Search over 16 crystals of space group Pnma that contain oxygen for a density of 6.5 g/cm³ within 0.2 g/cm³. Method: PET-OMat-S in UPET 0.3.1, one candidate per run. Known mean atomic mass of each candidate:

| candidate | mean atomic mass (u) |
|---|---|
| BaCeO3 | 65.1 |
| MnSeO3 | 36.4 |
| GaPO4 | 27.4 |
| YNiO3 | 39.1 |
| LuCrO3 | 55.0 |
| AlPO4 | 20.3 |
| LiMnAsO4 | 28.7 |
| CrInO3 | 43.0 |
| InPO4 | 35.0 |
| LaYO3 | 55.2 |
| YCrO3 | 37.8 |
| NaTaO3 | 50.4 |
| SrCaO2 | 39.9 |
| MgSnO3 | 38.2 |
| SrHgO2 | 80.1 |
| Ti2O3 | 28.7 |

The choice is guided by earlier results for crystals of space group Pnma that contain oxygen: a higher mean atomic mass mostly means a higher density.

For LuCrO3, tried first, the density comes out at 8.3 g/cm³. Too high. Next is MnSeO3, whose mean atomic mass is lower (36.4 u). Result: 4.7 g/cm³. By a straight line through the last two results, the target lies at a mean atomic mass of about 45.7 u, so CrInO3 (43.0 u) is next: 6.5 g/cm³. This is the crystal sought. The search took three runs.